This section determines the biaxial strain in the (100) plane for which ZrS (P4/nmm) has a Fermi velocity of 5.1 ×10⁵ m/s, with a tolerance of 0.1 ×10⁵ m/s. The calculations were done with Quantum ESPRESSO at the PBEsol level. Calculations are available only at the following settings: -1, 0, +1 and +2 %.

A first calculation at 0 % yields 5.7 ×10⁵ m/s. As the value is too high and one run gives no direction, a second calculation is performed at -1 %, with the result 5.8 ×10⁵ m/s. Since the step increased the deviation, the setting is moved to the other side, to +2 %, giving 5.1 ×10⁵ m/s. This is within the tolerance, and the search ends.